To find the strain along [110] under uniaxial stress that brings the band gap of Al4SbAsP2 (P-42m) to 0.48 eV (within 0.02 eV), I ran a series of PBE+D3 calculations in SIESTA 5.4.2. For this I'm restricted to runs at -3.6, -2.4, -1.2 and 0 %.

First I tried -2.4 %. That gives 0.38 eV. The value is below the target, and with a single point I can't tell the direction, so I tried 0 % next, which gives 0.58 eV.

Linearly, the last two runs point to about -1.2 %. I used -1.2 %, the nearest available setting, which comes out at 0.48 eV. This is close enough to 0.48 eV, so no further runs were needed.